A value of the biaxial strain in the (0001) plane is sought for which RuBr3 (P6_3/mcm) has a volume per atom of 26.24 Å³, within 0.10 Å³. The volume per atom is calculated with r2SCAN+D3(BJ) using VASP. Runs are limited to the following settings: -2.4, -1.2, 0, +1.2 and +2.4 %.

At -2.4 %, a value of 25.10 Å³ is obtained. So far the value is too low. It is known that stretching a crystal usually gives it more volume, and the search is therefore moved to -1.2 %, where 25.65 Å³ results. A linear estimate from the last two results places the target near +0.1 %. The closest setting available is 0 %, which yields 26.21 Å³. The tolerance is met, and no further runs are needed. In all, three runs were made.